Among 12 crystals that contain nitrogen, we look for a density of 11.2 g/cm³, within 0.4 g/cm³, by computing one candidate at a time with PBE in the unnamed code. The candidates and their known mean atomic mass are as follows.

```
candidate    structure  mean atomic mass (u)
ScAlN2            P3m1                  25.0
La5N             F-43m                 118.1
W2N             I4/mmm                 127.2
TaRh3N4          Pm-3m                  68.2
ZrAl3B3N        P6/mmm                  27.3
Ge2N              Cmmm                  53.1
LaAl2N3           P4mm                  39.1
CuWN2            P-6m2                  68.8
Os2N       cubic Laves                 131.5
ZrAl3N4          Pm-3m                  28.5
PN            P6_3/mmc                  22.5
Ta2N            P6/mmm                 125.3
```

Earlier results for crystals that contain nitrogen show that those with a higher mean atomic mass mostly have a higher density, and this guides the choice of candidates.

For La5N, the first candidate, the calculation gives 6.1 g/cm³.

Since the result is too low, the next candidate has a higher mean atomic mass. Os2N (131.5 u) gives 14.4 g/cm³.

A straight line through the last two results puts the target at a mean atomic mass of about 126.3 u. Of the remaining candidates, W2N comes closest (127.2 u) and gives 17.5 g/cm³.

Contrary to the rule of thumb, W2N takes the value further from the target. The mean atomic mass evidently does not decide the outcome alone, and the search goes on. Since the result is too high, the next candidate has a lower mean atomic mass. Ta2N (125.3 u) gives 11.5 g/cm³.

The value matches the target of 11.2 g/cm³ within the tolerance, so this crystal ends the search after four runs.